Of 8 crystals of space group C2, one with an effective hole mass of 2.499 mₑ, within 0.020 mₑ, is sought. Each candidate is calculated in turn with LDA in CP2K 2026.2. The geometries used here come from a relaxation with PBEsol.

Earlier calculations give the following values of minimum direct gap for the candidates.

```
candidate     minimum direct gap (eV)
YSc2Ga3N6                       1.666
YSc2In3N6                       1.651
Ga3In2N5                        0.680
Al2Ga4SbAs4P                    0.493
SiGe3O8                         3.660
Y2Sc2GaInN6                     1.397
Cd2Si2Sb3P                      0.409
YSc2Al3N6                       1.591
```

For crystals of space group C2, earlier results indicate that minimum direct gap and effective hole mass mostly rise together: a larger minimum direct gap usually means a larger effective hole mass. The next candidate is picked on this basis.

1. First candidate: Y2Sc2GaInN6, with an effective hole mass of 0.616 mₑ.
2. Too low. Next candidate, larger in minimum direct gap: SiGe3O8 (3.660 eV), with 2.504 mₑ.

This crystal is the one sought, and the search ends.